Finding the pressure that gives AlB5P6 (Amm2) a target lattice parameter a

This page tracks a search for the pressure that brings the lattice parameter a of AlB5P6 (Amm2) to 6.741 Å within 0.040 Å, with each run done in VASP at the rev-vdW-DF2 level. The settings open to us are 0, 1.5, 3 and 6 GPa, and no runs are possible in between.

The first run, at 0 GPa, gives 7.064 Å.

Our current value is too high. Physics points the way here: pressure usually shortens the lattice parameters. Following that, we moved to 1.5 GPa and obtained 6.765 Å.

The result is within the tolerance, which completes the search after two runs.